Among 12 crystals of space group P3m1, the one with a maximum zone-centre phonon frequency without LO shift of 734.8 cm⁻¹, within 20.0 cm⁻¹, was sought. The maximum zone-centre phonon frequency without LO shift was calculated for one candidate at a time with SevenNet-0 in SevenNet.

Earlier calculations have provided the bulk modulus for each candidate. These values are given below.

\begin{tabular}{lr}
\hline
candidate & bulk modulus (GPa) \\
\hline
KAlTe2 & 18 \\
Co3Cu4Pt & 161 \\
Ta2NbCN2 & 283 \\
HfWN & 253 \\
Ni3Si5Sb & 110 \\
Ti2NbAlC2 & 167 \\
MgZn3Se4 & 54 \\
NbMo2CN2 & 306 \\
MgCd2NiO4 & 93 \\
Ti3Ta3Si2C4 & 206 \\
MnFe2Ni & 242 \\
Al3AsP2 & 83 \\
\hline
\end{tabular}

For crystals of space group P3m1, earlier results indicate that the maximum zone-centre phonon frequency without LO shift is mostly higher where the bulk modulus is higher. This was taken into account when the candidates were chosen.

First, MgCd2NiO4 was calculated, yielding a maximum zone-centre phonon frequency without LO shift of 501.5 cm⁻¹. As the value fell short of the target, Ti3Ta3Si2C4, whose bulk modulus is higher at 206 GPa, was calculated next and gave 643.1 cm⁻¹. According to a linear estimate, a bulk modulus of about 279 GPa is required. The nearest candidate left is Ta2NbCN2, at 283 GPa, which gave 664.2 cm⁻¹. This result is too low, so a candidate with a higher bulk modulus was taken next: NbMo2CN2, with a bulk modulus of 306 GPa. It gave 724.9 cm⁻¹. This crystal is thus the one that was looked for, and no further candidates were calculated.